Crystals that contain silicon: looking for a chosen band gap

Among 12 crystals that contain silicon I want to find one with a band gap of 5.661 eV, within 0.300 eV. The band gap is computed with HSE06 in VASP for one candidate after another. The geometries used here come from an earlier relaxation with PBE, which is a different method.

I already know the mean atomic mass of all candidates. Here it is:

```
candidate,structure,mean atomic mass (u)
SiGeAs8C4,P-43m,53
HfSiN2O,Cm,50
SiSn,Pmm2,73
SiSeS,I2_12_12_1,46
HfSiO4,Pmma,45
Si2CO6,C2,18
Si3Sn2Pb3,Pm,118
SiGeC4N8,P-43m,19
Lu2Si2O7,C2/m,47
Si4SnC5,Cm,29
HfSiGe3SnN8,Pm,47
TiSiCO6,P2,20
```

Earlier results for crystals that contain silicon show that those with a higher mean atomic mass mostly have a smaller band gap. I use this to guide my choice.

To begin, I calculate Si3Sn2Pb3 and obtain a band gap of 0.000 eV.

The value falls short, so I look for a lower mean atomic mass and pick SiGeAs8C4, at 53 u. Its result is 0.000 eV.

Since the value lies below the target, I choose a crystal with a lower mean atomic mass. This is Si2CO6 (18 u), which gives 8.080 eV.

From a linear estimate based on the last two results, the target should lie near a mean atomic mass of 28 u. The closest remaining candidate is Si4SnC5 (29 u). It gives 1.845 eV.

A straight line through the last two results puts the target at a mean atomic mass of about 22 u. Of the crystals left, TiSiCO6 comes nearest, at 20 u, and it gives 5.302 eV.

A linear estimate from the last two runs gives a mean atomic mass of about 19 u. The closest candidate still available is SiGeC4N8, at 19 u, and it comes out at 5.593 eV.

This is close enough to the target of 5.661 eV, so I stop here with this crystal after six runs.